### GaN (wurtzite): the biaxial strain in the (10-10) plane at which a target strain normal to the plane is reached

Sought is the biaxial strain in the (10-10) plane at which GaN (wurtzite) has a strain normal to the plane of -0.640 % (within 0.100 %). Calculations with r2SCAN in VASP 6.6.1 are used for this. Runs may be carried out at -2, -1, +1 and +2 %, and at no other settings.

First, +2 % is tried. This gives -1.190 %.

It is known that a crystal that is stretched in a plane usually gets thinner across it. With the current value too low, the search was therefore moved to +1 %, which gave -0.608 %.

Since the tolerance is satisfied, the search stops at this point, after two runs.

An exact -0.640 % would be expected at about +1.05 %, as interpolated between the runs.